Candidates among crystals that contain aluminium for a required formation energy

A formation energy of -3.00 eV/atom, within 0.08 eV/atom, was sought among 12 crystals that contain aluminium by calculating one candidate at a time with PBEsol in VASP.

The following table gives the mean nearest-neighbour distance of the candidates, taken from earlier calculations.

```
candidate          mean nearest-neighbour distance (Å)
Y2Sc2AlN5 (R3m)                                   2.25
Al3InAs4 (Cc)                                     2.47
Al3Ga2Sb5 (C2)                                    2.66
AlGa7As6P2 (R3)                                   2.39
Al2O3 (Cmc2_1)                                    1.73
Al3In (I4/mmm)                                    2.93
TaAlPt2 (P4/mmm)                                  2.68
Y2Sc3AlN6 (P3m1)                                  2.25
Al3Mo3SiGe2 (C2)                                  2.59
Sc3Al2InN6 (P31m)                                 1.98
Al4Cu2W3 (C222)                                   2.59
Al2Ga3N5 (I-4m2)                                  1.92
```

In the search, use was made of the tendency, seen in earlier results for crystals that contain aluminium, of a larger mean nearest-neighbour distance to go mostly with a higher formation energy.

1. First, Al3InAs4 was calculated, yielding a formation energy of -0.37 eV/atom.
2. The target having been exceeded, Al2O3 was chosen for its smaller mean nearest-neighbour distance of 1.73 Å. Its calculation gave -3.01 eV/atom.

With this, the sought crystal was found after two runs in total.